At which biaxial strain in the (100) plane the volume per atom of Sb2S3 (Pnma) comes to 23.86 Å³, within 0.04 Å³, is settled here by calculations with rev-vdW-DF2 in VASP. Only the settings -1.5, -0.75, 0, +0.75 and +1.5 % were available for the runs.

First, −0.75 % is tried, giving 24.02 Å³.

It is known that stretching a crystal usually gives it more volume. With the present value too high, the next run therefore uses −1.5 %, which yields 23.84 Å³.

Since this result is close enough to the target of 23.86 Å³, the search ends.

Interpolating between the runs gives about −1.417 % as the setting for exactly 23.86 Å³.